A search is made among 8 palladium-doped crystals that contain gold for a change in volume per atom of -0.676 %, within 0.040 %. One candidate at a time is calculated, with PBEsol in VASP. Earlier calculations give the following values of distance to the site's neighbours for the candidates.

```
candidate,crystal structure,defect,mean distance to neighbours (Å)
Ta6AgAu,Pm-3,"Pd-doped, cell of 32 atoms",2.88
Au,hcp,"Pd-doped, cell of 36 atoms",2.87
Al2CuAu,P2_1/m,"Pd-doped, cell of 32 atoms",2.73
AuSb2,Pa-3,"Pd-doped, cell of 24 atoms",2.69
Zr3Au,Pm-3n,"Pd-doped, cell of 32 atoms",3.03
Au2P3,C2/m,"Pd-doped, cell of 30 atoms",2.31
SrAuSi3,I4mm,"Pd-doped, cell of 25 atoms",2.42
AgAu3,Cu3Au type,"Pd-doped, cell of 32 atoms",2.86
```

Among palladium-doped crystals that contain gold, a larger distance to the site's neighbours has mostly gone with a larger change in volume per atom in earlier results. The choice is guided by this. A first calculation, for Pd-doped Zr3Au, gives -0.204 %. The result is too high, so a crystal with a smaller distance to the site's neighbours is taken next: Pd-doped AgAu3, with 2.86 Å. It gives -0.410 %. A straight line through the last two results puts the target at a distance to the site's neighbours of about 2.64 Å. Of those left, Pd-doped AuSb2 comes nearest (2.69 Å) and gives -1.218 %. From a straight line through the two latest results, a distance to the site's neighbours of about 2.80 Å is expected to meet the target. Pd-doped Al2CuAu, with 2.73 Å, is nearest among the remaining ones. Result: -0.947 %. Result of the search: no match. The distance to the site's neighbours of the wanted crystal is bounded by the results so far and by the search rule to the range from 2.73 Å to 2.86 Å. The untried candidates include no crystal in this range. The closest value, -0.410 %, was obtained for Pd-doped AgAu3.